TaNbP2 (Imm2): finding the strain along [100] under uniaxial stress that gives the wanted uniaxial stress

Using PBE in GPAW, I searched for the strain along [100] under uniaxial stress at which TaNbP2 (Imm2) has a uniaxial stress of -2.47 GPa, to within 0.20 GPa. The available runs cover -1, -0.5, +0.5 and +1 % and nothing in between.

The run at +0.5 % comes out at 1.07 GPa. With the value too high, I used what is known from physics: more stretching needs more tensile stress. That pointed me to -0.5 %, and the run gave -1.23 GPa.

A straight line through the last two runs reaches the target at about -1.04 %. The nearest setting available is -1 %, which gives -2.39 GPa. This lies close enough to the target of -2.47 GPa, and I stopped after three runs.